Adjusting the share of K replaced by Rb to reach a set longitudinal speed of sound in KBr (rock salt)

We sought the share of K replaced by Rb at which the longitudinal speed of sound of KBr (rock salt) reaches 2.710 km/s to within 0.020 km/s, using PBEsol calculations in VASP. Runs are available at 0, 25, 50, 75 and 100 % and at no other settings.

We began at 100 %, which yielded 2.604 km/s. The result at the limiting setting was too low, which left a single direction open for the search. The value obtained with 50 % was 2.806 km/s. The last two results, joined by a straight line, point to about 74 %. A calculation at the nearest available setting, 75 %, gave 2.700 km/s. The result is within the tolerance, and no further runs were needed. In total the search took three runs.

The following table gathers every run mentioned in this section, arranged in the order in which each was made.

```
share replaced (%)  longitudinal speed of sound (km/s)
100                                              2.604
50                                               2.806
75                                               2.700
```